Sought is the one among 11 films that contain boron whose minimum direct gap equals 1.60 eV within 0.04 eV. Each candidate is calculated in turn with PBE using VASP.

Known values of mean nearest-neighbour distance, from earlier calculations, are collected in the table below for all candidates.

| candidate | crystal structure | film | mean nearest-neighbour distance (Å) |
|---|---|---|---|
| Al5B5As2N8(11-20) | – | 7 Å, As at the surface | 1.67 |
| InBBiAs(11-20) | R3m | 8.3 Å | 2.28 |
| AlB2AsP2(11-20) | P3m1 | 8.7 Å | 2.04 |
| Al2GaB3P3N3(10-10) | P31m | 14.3 Å | 1.74 |
| B2SbP(11-20) | P3m1 | 6.9 Å | 1.99 |
| GaBSb2(11-20) | R3m | 8.1 Å | 2.37 |
| Ca3BN3(110) | P4/mmm | 7.6 Å | 1.89 |
| B3AsN2(100) | Imm2 | 4.3 Å | 1.61 |
| ScB2N3(110) | C2/m | 7.6 Å | 1.52 |
| LiBC(11-20) | P6_3/mmc | 6.9 Å | 1.73 |
| AlB2P3(11-20) | P3m1 | 8.5 Å | 2.01 |

In earlier results for films that contain boron, those with a larger mean nearest-neighbour distance were mostly the ones with a smaller minimum direct gap. This is used to pick the next candidate.

For GaBSb2(11-20), the first candidate, the result is 0.66 eV. With the value below the target, Ca3BN3(110) is tried next for its smaller mean nearest-neighbour distance of 1.89 Å. The result is 0.89 eV. Since the result is too low, the next candidate has a smaller mean nearest-neighbour distance. ScB2N3(110), with 1.52 Å, gives 2.23 eV. The last two results, joined by a straight line, point to a mean nearest-neighbour distance of about 1.69 Å. Taking Al5B5As2N8(11-20) (1.67 Å), the closest remaining, gives 1.61 eV. With this crystal found, the search is complete after four runs.